### Finding a target minimum optical phonon frequency among crystals of two elements

The task is to find a crystal with a minimum optical phonon frequency of 169.21 cm⁻¹, within 4.00 cm⁻¹. There are 12 crystals of two elements to choose from. We calculate them one by one with SevenNet-l3i5 in SevenNet 0.13.0. The volume per atom of every candidate is known from earlier calculations. Here they are.

```
candidate,structure,volume per atom (Å³)
Al3Mo,I4/mmm,15.24
MoN,WC type,10.29
Si3Ge,Fmm2,22.30
Nb8C5,R-3m,13.63
LaAu,Cmcm,28.14
Si5Sn3,Pm,25.86
Al2S3,R-3c,17.54
GaN,wurtzite,11.73
SiGe3,P-4m2,22.82
LiRh,WC type,13.58
Mn3Ga,Pm-3n,11.73
LaMg7,P4/mmm,25.47
```

Earlier results for crystals of two elements show a pattern. Those with a larger volume per atom mostly have a lower minimum optical phonon frequency. We use this to choose the next candidate.

The search begins with Si5Sn3, which gives 62.16 cm⁻¹.

Too low. We need a smaller volume per atom, so we take Al3Mo (15.24 Å³). It gives 169.18 cm⁻¹.

This is the crystal we want. It took two runs to find it.